## Looking for the right transverse speed of sound among crystals that contain iodine

Here we have 8 crystals that contain iodine, and we want the one whose transverse speed of sound is 1.7 km/s, within 0.1 km/s. We'll compute transverse speed of sound candidate by candidate with PET-OMAD-S in UPET.

For guidance, this is the known mean atomic mass of each candidate:

| candidate | structure | mean atomic mass (u) |
|---|---|---|
| ScSnSe2I | I-4m2 | 90 |
| Zn6P3I2Br | P31m | 68 |
| CsSnI2Cl | P4/mmm | 108 |
| K3NaI4 | Pm-3m | 81 |
| Li4H3I | Pm-3m | 20 |
| Ag5IBrCl3 | Imm2 | 85 |
| CsGeI2Cl | Pmmm | 99 |
| CsRb2I3 | P-3m1 | 114 |

So to pick the next candidate, we lean on what earlier results show for crystals that contain iodine: those with a higher mean atomic mass mostly have a lower transverse speed of sound. First up is CsRb2I3: 1.3 km/s. Since the result is below the target, we pick ScSnSe2I with its lower mean atomic mass of 90 u. That gives 1.4 km/s. This is too low. A crystal with a lower mean atomic mass is next. This is K3NaI4, with a mean atomic mass of 81 u. It gives 1.4 km/s. Too low. Next is Zn6P3I2Br, whose mean atomic mass is lower at 68 u, and it gives 1.7 km/s. So the search stops here: this crystal is the one, found after four runs.